One candidate at a time, the density of states near the Fermi level is calculated with PBE+D3 in VASP 6.6.1 until one of 13 elemental crystals gives 0.47 states/eV per atom within 0.02 states/eV per atom.

Mean nearest-neighbour distance of each candidate, from earlier calculations:

```
candidate,structure,mean nearest-neighbour distance (Å)
In,I4/mmm,3.3207
Al,P6_3/mmc,2.8285
Cu,fcc,2.5221
Be,hcp,2.1832
In,hcp,3.3149
Sn,P6_3/mmc,2.8577
Zn,hcp,2.6212
Sn,diamond,2.8642
Cd,hcp,2.9922
Ge,diamond,2.4829
Au,fcc,2.8973
Ag,hcp,2.8661
Mg,hcp,3.1354
```

For elemental crystals, mean nearest-neighbour distance and density of states near the Fermi level have mostly risen together in earlier results: a larger mean nearest-neighbour distance, a higher density of states near the Fermi level. Candidates are picked accordingly.

First run on Al: 0.40 states/eV per atom. A larger mean nearest-neighbour distance should raise the result. Candidate Cd (2.9922 Å) gives 0.24 states/eV per atom. The result for Cd moved away from the target, against the rule of thumb. The mean nearest-neighbour distance is not all that counts. Since the value is below the target, In (I4/mmm) follows, with its larger mean nearest-neighbour distance of 3.3207 Å. It gives 0.46 states/eV per atom. The target was 0.47 states/eV per atom, and this crystal meets it. Search stopped after three runs.